For MgCdTe2 (P3m1), I searched for the thickness of a film with (11-20) faces that brings the minimum direct gap to 3.1 eV ± 0.1 eV. All runs used r2SCAN in the unnamed plane-wave code. My runs are restricted to a fixed set of settings, namely 4.6, 6.9, 9.1 and 11.4 Å.

I started at 6.9 Å and obtained 2.6 eV.

The value is below the target. To find the direction, I tried 4.6 Å, which gave 3.1 eV.

The result lies within the tolerance of the target, so no further runs are needed.